# Search over share of Ga replaced by Al for the volume per atom of Ga6SbAs3P2 (Cm)

Sought: the share of Ga replaced by Al that gives Ga6SbAs3P2 (Cm) a volume per atom of 22.97 Å³ ± 0.01 Å³. Method: PET-MAD-S 1.6. Program: UPET. Calculations are available only at 0, 33.3, 50, 83.3 and 100 %.

Starting at 33.3 %, the value obtained is 22.94 Å³. Below target, direction unknown. A second run at 83.3 % gives 23.10 Å³.

The straight line through the previous two results meets the target at roughly 43 %, so the next run is at 50 %, the closest setting available. It gives 22.97 Å³. The deviation from the target 22.97 Å³ is within the tolerance, so the search stops here.

Runs are tabulated below in the sequence in which they were performed.

```
share replaced (%)  volume per atom (Å³)
33.3                               22.94
83.3                               23.10
50                                 22.97
```